The aim was to find which of 10 crystals of two elements had a mean nearest-neighbour distance of 2.728 Å, within 0.030 Å. The mean nearest-neighbour distance was calculated for one candidate at a time with PW91 in SIESTA. The mean atomic mass of each candidate was already known and is listed below.

```
candidate,mean atomic mass (u)
ZnAg (CsCl type),86.62
Ta7W (P2/m),181.31
Mg5In (R32),39.39
MgH2 (Pnma),8.77
SrH2 (Pnma),29.88
Zr2Ni (I4/mcm),80.38
TaIr3 (Cu3Au type),189.40
HfB2 (P6/mmm),66.70
NiCu (P4/mmm),61.12
TiNi (CsCl type),53.28
```

Among crystals of two elements, earlier results had shown that the mean nearest-neighbour distance was mostly larger where the mean atomic mass was higher. The candidates were picked with this in mind.

First, TiNi was calculated: 2.604 Å.

Since the value fell short of the target, Zr2Ni, with its higher mean atomic mass of 80.38 u, was taken next, giving 2.710 Å.

The search closed with Zr2Ni, whose value of 2.710 Å met the target of 2.728 Å.